At which biaxial strain in the (0001) plane does the band gap of PtO2 (CdI2 type) reach 3.18 eV, to within 0.03 eV? Calculations with PBE0@PBE in GPAW are used to find out. The calculations use structures that had previously been relaxed with PBE+D3(BJ). Runs are possible at 0, +1.2, +2.4 and +3.6 % and at no other settings.

We begin at +3.6 %, which gives 3.13 eV. With the first run already at an end of the range and its value too low, there was just one direction left to go. Moving that way to +1.2 % gave 3.40 eV. The results at +1.2 % and +3.6 % bracket the target. The next run is therefore at +2.4 %, between them, and yields 3.26 eV. Since +2.4 % and +3.6 % are adjacent settings whose results lie on opposite sides of 3.18 eV, and neither is close enough, no setting satisfies the tolerance. The best available is +3.6 %, which gives 3.13 eV. Linear interpolation suggests the target would lie at about +3.1 %.

For reference, the runs are gathered below in the sequence in which they were performed.

| strain (%) | band gap (eV) |
|---|---|
| 3.6 | 3.13 |
| 1.2 | 3.40 |
| 2.4 | 3.26 |